From a set of 11 crystals of four elements, a crystal with a density of 7.1 g/cm³, allowing a deviation of 0.2 g/cm³, is to be found. Each candidate is calculated individually in MACE 0.3.16 at the MACE-MPA-0 level. The candidates are listed below together with their mean atomic mass, which is known beforehand.

```
candidate,mean atomic mass (u)
Rb3K3Ag2O2 (P4mm),62.14
Mg3AlGaO6 (R3m),24.15
AlGaHg2O4 (P-3m1),70.24
Hf3SiGe2O12 (P2),50.04
MgHg3S3O (P3m1),92.28
Nb2Co2SiGe (P-4m2),67.40
ZrHfCd2O6 (P4/mmm),59.05
ScAl2InN4 (P3m1),33.72
Ge2SnTe2S (Cm),91.87
Al2Ga2SbN3 (Pm),44.65
VIrRuGe (P4mm),104.22
```

In earlier results for crystals of four elements, the density is mostly higher when the mean atomic mass is higher. The selection of candidates is based on this.

The search starts with AlGaHg2O4, which gives 8.8 g/cm³.

The last result exceeds the target. A candidate with a lower mean atomic mass is therefore calculated: Hf3SiGe2O12 (50.04 u), which yields 4.3 g/cm³.

From the last two results, a linear estimate points to a mean atomic mass of roughly 62.61 u. Among those left, Rb3K3Ag2O2 is closest with 62.14 u. It returns 3.1 g/cm³.

Contrary to expectation, Rb3K3Ag2O2 gives a value further from the target. This indicates that the mean atomic mass is not all that counts, and further candidates are considered. A higher mean atomic mass is sought in the next candidate because the last result lies below the target. This leads to Nb2Co2SiGe, with 67.40 u, which gives 7.2 g/cm³.

This crystal is therefore accepted as the one looked for, and the search is concluded.